Which of these 10 crystals of space group P6_422 has a formation energy of -0.57 eV/atom, within 0.05 eV/atom? To find out, we calculate the formation energy candidate by candidate, with PBEsol in Quantum ESPRESSO. Before starting, it helps to recall the mean nearest-neighbour distance of the candidates, known from earlier calculations:

| candidate | mean nearest-neighbour distance (Å) |
|---|---|
| NbSi2 | 2.57 |
| CO2 | 1.39 |
| TaSi2 | 2.56 |
| ZnTe | 2.66 |
| HgTe | 2.85 |
| CrSi2 | 2.45 |
| CrSn2 | 2.90 |
| BSbO4 | 1.54 |
| VSi2 | 2.47 |
| SnO2 | 1.93 |

The choice is guided by what earlier results show for crystals of space group P6_422. Within this group, a larger mean nearest-neighbour distance mostly comes with a higher formation energy.

Our starting candidate is HgTe. Its formation energy turns out to be -0.06 eV/atom.

This is too high, so we turn to a crystal with a smaller mean nearest-neighbour distance: VSi2, whose mean nearest-neighbour distance is 2.47 Å. It gives -0.59 eV/atom.

That matches the target of -0.57 eV/atom, so this is the crystal we wanted, and the search is complete after two runs.